Finding the biaxial strain in the (001) plane that gives GeSnO3 (C2/m) a chosen minimum direct gap

For GeSnO3 (C2/m), the question is which biaxial strain in the (001) plane brings the minimum direct gap to 1.070 eV within 0.009 eV. Calculations with r2SCAN+rVV10 in VASP were used to find out. The calculations were limited to the settings -1.5, -0.75, 0, +0.75 and +1.5 %. Any answer therefore refers to one of these values rather than to a point in between.

A first run was made at 0 %, and the result is 1.177 eV. As the value is too high and the right direction is not yet known, the next run was at +1.5 %. It gives 1.256 eV. The last two runs, joined by a straight line, point to about -2.03 %. At -1.5 %, the closest setting to that, the value is 1.069 eV. This is close enough to 1.070 eV to meet the tolerance, and so the search ended.